### Tuning the volume per atom of SrF2 (fluorite) by biaxial strain in the (110) plane

For SrF2 (fluorite), the volume per atom should reach 15.81 Å³, give or take 0.04 Å³. The setting varied is the biaxial strain in the (110) plane, and each run uses PBEsol in VASP 6.6.1. Runs are available only at the following settings: -2, -1, 0, +1 and +2 %.

A first run at +1 % yields 16.17 Å³.

Going to −1 % is the natural next step, because the value is too high and stretching a crystal usually gives it more volume. The run at −1 % gives 15.81 Å³. That falls within the tolerance, which completes the search in two runs.